9 crystals of space group Amm2. Looking for a maximum zone-centre phonon frequency without LO shift of 294.3 cm⁻¹ (within 20.0 cm⁻¹). One calculation per candidate, MACE-MPA-0 in MACE. Below is the volume per atom for every candidate, taken from earlier calculations.

| candidate | volume per atom (Å³) |
|---|---|
| Sr2ZrPbO6 | 15.4 |
| CoRu5Mo2 | 14.0 |
| CdSn2Pb3Te6 | 33.6 |
| CoAgC2 | 10.7 |
| NaLaRu2O6 | 12.1 |
| ZrTiW2N2 | 13.3 |
| Hf3Ti3Al2Au | 18.7 |
| Nb2Mo2Si5Ge3 | 14.7 |
| AlGaIn2Sb4 | 32.8 |

Among crystals of space group Amm2, earlier results link a larger volume per atom to a lower maximum zone-centre phonon frequency without LO shift in most cases. The choice follows this.

Sr2ZrPbO6 first. Result: 686.7 cm⁻¹.

Too high. Next comes CdSn2Pb3Te6, whose volume per atom is larger at 33.6 Å³. Its result is 104.7 cm⁻¹.

Too low a result points to a smaller volume per atom, and AlGaIn2Sb4, at 32.8 Å³, is calculated next, yielding 280.0 cm⁻¹.

So this crystal meets the target of 294.3 cm⁻¹. Search finished after three runs.